Tuning the density of ZnO (zinc blende) by strain along [111] under uniaxial stress

This experiment determines, with Tersoff in LAMMPS, the strain along [111] under uniaxial stress at which ZnO (zinc blende) has a density within 0.01 g/cm³ of 5.70 g/cm³. Only the settings -3, -1.5, 0, +1.5 and +3 % are available for the calculations.

The first run is made at 0 % and gives 5.73 g/cm³.

The current result is too high. It is known that stretching a crystal usually lowers its density, so the search moves to +1.5 %, where the value is 5.70 g/cm³.

This is within the tolerance, and the search ends.